Tuning the Fermi velocity of TiWC (P3m1) by adjusting the pressure

At what pressure does the Fermi velocity of TiWC (P3m1) reach 2.21 ×10⁵ m/s, to within 0.01 ×10⁵ m/s? Calculations with PBEsol in VASP 6.6.1 answer the question. The choice is limited, as the calculations can be carried out only at 0, 2.5, 5 and 10 GPa.

Starting at 0 GPa, we obtain 2.19 ×10⁵ m/s.

The search began at an extreme setting, and the result came out too low. That leaves settings on one side only. Trying 5 GPa next gives 2.23 ×10⁵ m/s.

A linear estimate from the last two runs points to roughly 2.5 GPa, so the next run is at 2.5 GPa, the nearest available, giving 2.21 ×10⁵ m/s.

Close enough to the target of 2.21 ×10⁵ m/s, that result ends the search.